### The band gap of crystals that contain sodium and the search for a wanted value

This section searches 10 crystals that contain sodium for one with a band gap of 8.49 eV, to within 0.10 eV. Candidates are calculated one at a time with PBE in CP2K. All structures entering these calculations had previously been relaxed with PBEsol.

The mean atomic mass of every candidate is already known and is listed in the following table.

```
candidate          mean atomic mass (u)
KNa2IrF6 (Fm-3m)                  39.13
NaSr2IO6 (Fm-3m)                  42.11
NaLi7F8 (Fm-3m)                   13.97
NaSr2ClO6 (Fm-3m)                 32.97
KNaTiO3 (C2/c)                    26.33
KNaTa2S6 (P4/mmm)                 61.63
KNa2TlF6 (Fm-3m)                  40.34
NaSnS2 (P4/mmm)                   51.45
NaSr2BrO6 (Fm-3m)                 37.41
Na2BiSbTe4 (C2/m)                110.89
```

For crystals that contain sodium, it is known from earlier results that the mean atomic mass and the band gap mostly move in opposite directions: those with a higher mean atomic mass tend to have a smaller band gap. This served as a guide in choosing.

1. As a starting point, NaSnS2 is calculated, giving a band gap of 0.00 eV.
2. As this is below the target, the next candidate is NaLi7F8, whose mean atomic mass of 13.97 u is lower. Its calculation yields 8.54 eV.

This value meets the target within the tolerance, so this crystal is the one being looked for.